# Screening bismuth-doped crystals for a target change in volume per atom

To find a crystal among 13 bismuth-doped crystals whose change in volume per atom equals 2.5 % within 0.1 %, we calculated the change in volume per atom candidate by candidate using PET-MAD-S 1.6 in UPET 0.3.1.

The table below lists the distance to the site's neighbours of each candidate, as known from earlier calculations.

```
candidate   crystal structure                                                               defect  mean distance to neighbours (Å)
Si3Ge                    Cmcm  Bi-doped, +2.4% biaxial strain in the (010) plane, cell of 32 atoms                             2.64
OsO2                 P4_2/mnm                                           Bi-doped, cell of 24 atoms                             2.22
BaZnPdSb2              P4/nmm                                           Bi-doped, cell of 30 atoms                             2.81
Nb2N                    P-31m                                           Bi-doped, cell of 27 atoms                             2.53
Si3GeC2                  C222                                           Bi-doped, cell of 24 atoms                             2.48
Ti3Sb                   Pm-3n                                           Bi-doped, cell of 32 atoms                             2.96
Cu2HgSnTe4              I-42m                                           Bi-doped, cell of 32 atoms                             3.04
IrSnSe                 P2_1/c                                           Bi-doped, cell of 36 atoms                             2.73
TaCu3Te4                P-43m                                           Bi-doped, cell of 32 atoms                             2.70
Ag3AsS4                 P-43m                                           Bi-doped, cell of 32 atoms                             2.58
PbSe2                  I4/mcm                                           Bi-doped, cell of 24 atoms                             3.11
PdIrGe                 P4/nmm                                           Bi-doped, cell of 24 atoms                             2.65
InCuSe2                 I-42d                                           Bi-doped, cell of 32 atoms                             2.82
```

Earlier results for bismuth-doped crystals show that those with a larger distance to the site's neighbours mostly have a smaller change in volume per atom, and this trend guided the choice among the candidates. The search started with Bi-doped OsO2, whose change in volume per atom comes out as 5.4 %. The value exceeds the target, and we therefore selected Bi-doped Si3Ge, whose distance to the site's neighbours of 2.64 Å is larger. Its calculation gives 1.3 %. A straight line through the last two results puts the target at a distance to the site's neighbours of about 2.52 Å. Of those left, Bi-doped Nb2N comes nearest (2.53 Å), and it gives 2.5 %. Its value matches the target of 2.5 % within the tolerance, so this is the crystal that was sought.